Finding the biaxial strain in the (110) plane at which Co4NiSi10 (I4/mmm) reaches a target mean nearest-neighbour distance

Which biaxial strain in the (110) plane gives Co4NiSi10 (I4/mmm) a mean nearest-neighbour distance of 2.284 Å, within 0.001 Å? Runs with PBEsol in VASP are carried out until this is settled. Calculations can be carried out only at the following settings: -3, -2, -1 and 0 %.

The first run, at 0 %, gives 2.293 Å. It is known that stretching a crystal usually moves its atoms apart. With the present value too high, the search therefore continues with -1 %, and the result is 2.288 Å. From the last two runs, a linear estimate gives about -1.8 %. The next run is made at -2 %, the setting closest to it, with the result 2.283 Å. Since this is within the tolerance, the search is complete.

All of the runs discussed so far are collected in the following table, in the order of execution.

```
strain (%),mean nearest-neighbour distance (Å)
0,2.293
-1,2.288
-2,2.283
```